# Matching a prescribed electron affinity within a set of films that contain magnesium

Using SIESTA with PBE, I determine which of 11 films that contain magnesium has an electron affinity of 3.595 eV, to within 0.070 eV, by calculating one candidate after another.

Before starting, I collect the known band gap of each candidate from earlier calculations in a table.

```
candidate           crystal structure                     film  band gap (eV)
MgZn3CdCuO6(10-10)                  –  10 Å, Cu at the surface          0.326
MgZn3Cd2O6(100)                    C2                    5.1 Å          1.407
MgZn3O4(010)                       Cm                    6.6 Å          1.957
MgZnHgS3(11-20)                  P3m1                    7.9 Å          2.031
MgZnO2(100)                      Ama2                   11.5 Å          1.898
SrMgCdP2(0001)                      –  15 Å, Mg at the surface          1.198
MgSnTeC(11-20)                    R3m                    7.8 Å          0.231
MgZn2CdS4(11-20)                 P3m1                    9.9 Å          2.463
MgBe3O4(11-20)                   P3m1                    5.7 Å          4.341
MgSiO3(100)                      C2/m                   10.4 Å          2.941
MgZn3Te2S2(11-20)                P3m1                   10.4 Å          1.925
```

In earlier results for films that contain magnesium, the ones with a larger band gap have mostly shown a smaller electron affinity. This guides which candidate I try next.

I begin with MgZn3O4(010) and obtain an electron affinity of 3.911 eV. The value is above the target. I move to MgZnHgS3(11-20), whose band gap is larger (2.031 eV), and obtain 3.920 eV. The result for MgZnHgS3(11-20) went against the expected direction, so the band gap is not all that matters. I carry on with the search. Since the result exceeds the target, I choose MgSiO3(100), with a larger band gap of 2.941 eV. It yields 3.567 eV. This is the crystal sought. The search is complete.